**Films that contain oxygen with a desired ionisation energy**

Using the unnamed code with r2SCAN, we screen 9 films that contain oxygen one by one for an ionisation energy of 5.80 eV within 0.10 eV. From earlier calculations, the candidates have the following mean nearest-neighbour distances:

```
candidate	crystal structure	film	mean nearest-neighbour distance (Å)
HfWO4(100)	Pmn2_1	9.1 Å	1.9498
SiO2(001)	rutile	4.0 Å	1.6510
AlGaO3(11-20)	R-3	9.9 Å	1.8456
MgZn3O4(010)	Cm	4.9 Å	1.8948
CaLi2SiO4(100)	I-42m	5.0 Å	1.7702
La2MgHfO6(11-20)	R-3	5.7 Å	2.0601
MgZn2O3(010)	Imm2	4.9 Å	1.8783
Mg4ZnO5(010)	Immm	6.3 Å	2.0945
LaSO(110)	Cmce	10.7 Å	2.2203
```

Guided by earlier results, in which films that contain oxygen with a larger mean nearest-neighbour distance mostly show a lower ionisation energy, the search proceeds accordingly.

The first candidate, SiO2(001), gives 7.25 eV.

The result exceeds the target. Next is AlGaO3(11-20), with a larger mean nearest-neighbour distance of 1.8456 Å, which yields 7.33 eV.

Against the rule of thumb, the value for AlGaO3(11-20) moved away from the target. The mean nearest-neighbour distance is therefore only a partial guide, and the search proceeds. To lower the result, the next candidate has a larger mean nearest-neighbour distance: La2MgHfO6(11-20) at 2.0601 Å, yielding 5.74 eV.

The target is reached by La2MgHfO6(11-20), at 5.74 eV.